**A target Young's modulus among crystals that contain gallium**

This section looks for a crystal among 11 crystals that contain gallium whose Young's modulus is 75.0 GPa, within 1.0 GPa. Candidates are calculated one after another with GFN1-xTB in tblite. Earlier calculations give the mean nearest-neighbour distance for every candidate, as listed here.

| candidate | mean nearest-neighbour distance (Å) |
|---|---|
| ScGa3O6 (R32) | 1.8856 |
| Ga4SbAs2P (Amm2) | 2.4837 |
| Al3Ga2As4P (R3m) | 2.4166 |
| Al2GaP3 (P3m1) | 2.4082 |
| Al3GaP4 (Pm) | 2.4036 |
| AlGa6As5N2 (Cm) | 2.2457 |
| Ga4SnO8 (C2/m) | 1.8596 |
| Al3Ga5As4P4 (Cm) | 2.4166 |
| Al3GaIn2P6 (P3m1) | 2.4291 |
| Al7Ga2As6P3 (Cm) | 2.4001 |
| Al2Ga2SbAs2P (Aem2) | 2.4336 |

Within crystals that contain gallium, earlier results point to a lower Young's modulus for those with a larger mean nearest-neighbour distance, in most cases. This serves as a guide in the search.

A first calculation for ScGa3O6 yields a Young's modulus of 100.9 GPa.

That is too high, so a crystal with a larger mean nearest-neighbour distance comes next: Al7Ga2As6P3, with 2.4001 Å. It gives 79.9 GPa.

The result exceeds the target. Moving to a larger mean nearest-neighbour distance, the next candidate is Ga4SbAs2P (2.4837 Å), which gives 74.5 GPa.

Here the search is complete. This is the crystal that matches 75.0 GPa.